### NaSb (P2_1/c): finding the biaxial strain in the (100) plane that gives the wanted mean nearest-neighbour distance

The question here is which biaxial strain in the (100) plane gives NaSb (P2_1/c) a mean nearest-neighbour distance of 3.000 Å, within 0.002 Å. I calculated it with PBEsol in the unnamed plane-wave code. I have -2.4, -1.6, -0.8 and 0 % to choose from when setting up runs, and nothing in between.

I began with -1.6 % and got 3.014 Å. The result so far is too high. Since stretching a crystal usually moves its atoms apart, I moved to -2.4 %, which gives 2.999 Å. That is within the tolerance, so the search ends here. An interpolation between the runs puts exactly 3.000 Å at about -2.347 %.